### A search over the biaxial strain in the (0001) plane for a target minimum direct gap of WMoSe3S (P3m1)

Using VASP at the PBE+D3(BJ) level, I search for the biaxial strain in the (0001) plane that brings the minimum direct gap of WMoSe3S (P3m1) to 1.12 eV, with a tolerance of 0.03 eV. The settings available to me were -3, -1.5, 0, +1.5 and +3 %, and I have no results in between.

A first calculation at 0 % results in 1.28 eV. Since the result is too high and one run does not indicate the direction, I add a run at -1.5 %, which gives 1.45 eV. A linear estimate from the last two points gives about +1.4 %. I therefore run at +1.5 %, the nearest available setting, and get 1.12 eV. This matches the target of 1.12 eV within the tolerance, so I stopped the search after three runs.